## Search of crystals of space group P4/mmm that contain carbon for a target density of states near the Fermi level

The search covers 13 crystals of space group P4/mmm that contain carbon. Target: a density of states near the Fermi level of 0.31 states/eV per atom, tolerance 0.03 states/eV per atom. Each candidate is calculated separately with PBE in SIESTA. Structures: relaxed in advance with PBEsol, not with the method used for these values.

Each candidate's mean atomic mass is available in advance, as listed:

```json
[
  {"candidate": "HfTiC2", "mean atomic mass (u)": 63},
  {"candidate": "Hf2CN", "mean atomic mass (u)": 96},
  {"candidate": "LiTiCo6C2", "mean atomic mass (u)": 43},
  {"candidate": "Mn6GeSnC2", "mean atomic mass (u)": 54},
  {"candidate": "TiNbCN", "mean atomic mass (u)": 42},
  {"candidate": "Mn6AlNiC2", "mean atomic mass (u)": 44},
  {"candidate": "Mn6AlCuC2", "mean atomic mass (u)": 44},
  {"candidate": "ZrHfCN", "mean atomic mass (u)": 74},
  {"candidate": "HfTaC2", "mean atomic mass (u)": 96},
  {"candidate": "Mn6In2CN", "mean atomic mass (u)": 59},
  {"candidate": "TiCo6AgC2", "mean atomic mass (u)": 53},
  {"candidate": "HfNbC2", "mean atomic mass (u)": 74},
  {"candidate": "Zr3HfC4", "mean atomic mass (u)": 63}
]
```

For crystals of space group P4/mmm that contain carbon, earlier results show that those with a higher mean atomic mass mostly have a lower density of states near the Fermi level. The next candidate is chosen on this basis.

First run: Mn6AlNiC2, giving 0.87 states/eV per atom. The last value is too high. Moving to a higher mean atomic mass, the next candidate is HfNbC2, with 74 u. It gives 0.30 states/eV per atom. This crystal meets the target of 0.31 states/eV per atom within tolerance. The search ends after two runs.